The aim was to find the strain along [100] under uniaxial stress that brings the density of FeCuPt2F12 (P-1) to 6.02 g/cm³, within 0.01 g/cm³. The calculations used PBEsol in GPAW. Only the settings -2.25, -1.5, -0.75 and 0 % can be computed.

We started at -1.5 % and obtained 6.05 g/cm³. So far the result is too high. It is known that stretching a crystal usually lowers its density. The search therefore moves to 0 %. There the value is 5.99 g/cm³.

From the last two runs, a linear estimate puts the target at about -0.75 %. The run at the nearest setting, -0.75 %, yielded 6.02 g/cm³. This lies within the tolerance of the target value. No further runs are needed.